The aim is to find, among 11 bismuth-doped crystals, one with a maximum gap near the Fermi level of 0.73 eV (tolerance 0.10 eV). Each candidate is calculated in turn with PBEsol in the unnamed code. Earlier calculations give the distance to the site's neighbours of each candidate:

```
candidate    crystal structure                                                                defect  mean distance to neighbours (Å)
BaZr2SnO6                 Pmm2                                            Bi-doped, cell of 40 atoms                             2.44
SiB3                      Imma                                            Bi-doped, cell of 64 atoms                             2.20
BaSc2Se4O12                P-1                                            Bi-doped, cell of 38 atoms                             2.05
PtN2                      Pa-3                                            Bi-doped, cell of 24 atoms                             2.28
ZnCdHgTe3                 P3m1  Bi-doped, −2.4% biaxial strain in the (0001) plane, cell of 24 atoms                             3.01
SiO2                    P3_221                                            Bi-doped, cell of 27 atoms                             2.10
Ba3ZrHf2O9              P4/mmm                                            Bi-doped, cell of 30 atoms                             2.22
SiGe                        Cm                                            Bi-doped, cell of 36 atoms                             2.70
Hf2TiSe4S2                   –                                     Bi-doped, sheet, cell of 27 atoms                             3.07
BaYAgTe3                  Cmcm                                            Bi-doped, cell of 36 atoms                             3.03
Zr3TiO8                  P-43m                                            Bi-doped, cell of 48 atoms                             2.10
```

Following earlier results for bismuth-doped crystals, in which a larger distance to the site's neighbours mostly came with a smaller maximum gap near the Fermi level, the choice is made accordingly. Starting with Bi-doped SiB3, the maximum gap near the Fermi level comes out as 1.23 eV. Too high. Next is Bi-doped PtN2, with the larger distance to the site's neighbours of 2.28 Å, giving 0.72 eV. The result is within tolerance, so this is the crystal sought, and the search ends after two runs.